It is to be determined at which biaxial strain in the (110) plane the volume per atom of Ga2CdSe4 (I-4) reaches 26.778 Å³, within 0.050 Å³. This is answered by calculations with r2SCAN in VASP. Only the settings -1, 0, +1 and +2 % are available for runs.

A first calculation at 0 % yields 26.101 Å³. Because stretching a crystal usually gives it more volume and the current value is too low, +2 % is chosen for the next run. It yields 26.813 Å³. The search therefore ends, the target of 26.778 Å³ having been reached within the tolerance after two runs.